# Tuning the band gap of ScN (rock salt) by biaxial strain in the (001) plane

The goal is a band gap of 0.795 eV for ScN (rock salt), within 0.006 eV. The setting varied is the biaxial strain in the (001) plane. Calculations use HSE06 in VASP 6.6.1. PBE was used for an earlier relaxation of the crystal structures. Runs are possible only at the following settings: -2.25, -1.5, -0.75 and 0 %.

Run one uses 0 %. It yields 0.910 eV.

With −1.5 %, the second run gives 0.838 eV. It is chosen because the first run, made at the end of the range, gave a value that is too high. Only one side of the range was left to search.

Fitting a straight line to the last two runs gives an estimate of −2.40 %. The run is made at −2.25 %, the nearest available setting. The result is 0.798 eV.

The result is close enough to the target. The search finishes after three runs.

Each run of the workflow has one row in the table below. The rows keep the order of the runs.

```
strain (%)  band gap (eV)
0                   0.910
−1.5                0.838
−2.25               0.798
```